## Screening crystals that contain zinc by minimum direct gap

Here the question is which of 15 crystals that contain zinc reaches a minimum direct gap of 1.64 eV, within 0.09 eV. We answer it by calculating one candidate after another with HSE06 in the unnamed plane-wave code. Before these calculations, the crystal structures had been relaxed with PBE.

The known mean atomic mass of the candidates is collected in the following table.

| candidate | structure | mean atomic mass (u) |
|---|---|---|
| ZnGeO2 | P3m1 | 42.50 |
| Zn2Al2CdO6 | R3m | 35.74 |
| ZnS | P6_3mc | 48.72 |
| MgZn6O7 | C2/m | 37.76 |
| ZnHgTeSe | R3m | 118.14 |
| MgZn3O4 | Cm | 35.56 |
| Zn3GeO4 | R3m | 41.60 |
| ZnSn2Te2Se | P3m1 | 106.16 |
| ZnBe3Hg2Te6 | P3m1 | 104.93 |
| Mg2Zn3Te3Se2 | R3m | 78.55 |
| Zn2Ga2CdO6 | R3m | 43.51 |
| Zn2SnO4 | spinel | 44.78 |
| HfZnO3 | Cm | 58.37 |
| Mg2ZnHgO4 | Amm2 | 47.32 |
| Zn2In2CdO6 | R3m | 51.71 |

Among crystals that contain zinc, a higher mean atomic mass mostly goes with a smaller minimum direct gap, as earlier results show. The search uses this to pick candidates. We begin with ZnBe3Hg2Te6 and obtain 1.36 eV. That is too low, so the next candidate has a lower mean atomic mass: Mg2Zn3Te3Se2, at 78.55 u. It gives 1.58 eV. This crystal is the one the search looks for, so the search ends.